We look for the biaxial strain in the (0001) plane that gives ZnAl (R-3m) a volume per atom of 15.422 Å³, within 0.020 Å³. Each run is a PET-OMAD-S calculation in UPET. Runs were possible at a fixed set of settings only. These were 0, +1, +2 and +3 %.

The search begins at 0 %, with a result of 15.311 Å³. The current value is too low. Here the physics helps, since stretching a crystal usually gives it more volume. The next setting is therefore +2 %. It gives 15.484 Å³. A linear estimate puts the target at roughly +1.3 %. We try +1 %, the nearest setting, and get 15.413 Å³. This is close enough to the target of 15.422 Å³. The search stops after three runs.